## Screening crystals of space group R3m by elastic constant C12

Calculations with PET-OMAD-S in UPET, made for one candidate at a time, are to find which of 16 crystals of space group R3m has an elastic constant C12 of 220.2 GPa, within 5.0 GPa.

From earlier calculations, the mean nearest-neighbour distances of the candidates are as follows.

```
candidate     mean nearest-neighbour distance (Å)
Ga7SbAs6                                     2.46
InB4Sb5                                      2.34
Si4SnC5                                      1.91
ZnSiBiAs                                     2.45
CdRuSbP                                      2.37
Cd2AsCl                                      2.60
GaIn3Sb4                                     2.75
In5As3N2                                     2.36
AlInAs2                                      2.50
Ga4BAs5                                      2.33
ScAl2InN4                                    2.13
Ge2SnN4                                      1.98
TiMoN2                                       1.93
Al4In3Sb4As3                                 2.60
CdSiSbP                                      2.46
Ga7As5P2                                     2.41
```

For crystals of space group R3m, previous results indicate that the elastic constant C12 is mostly lower where the mean nearest-neighbour distance is larger. The search uses this to select candidates.

The first candidate is Ga4BAs5, whose elastic constant C12 comes out as 46.1 GPa.

Too low a result calls for a smaller mean nearest-neighbour distance. The choice falls on TiMoN2, whose mean nearest-neighbour distance is 1.93 Å, and it gives 217.9 GPa.

The result agrees with 220.2 GPa within the tolerance, which identifies this crystal as the one sought.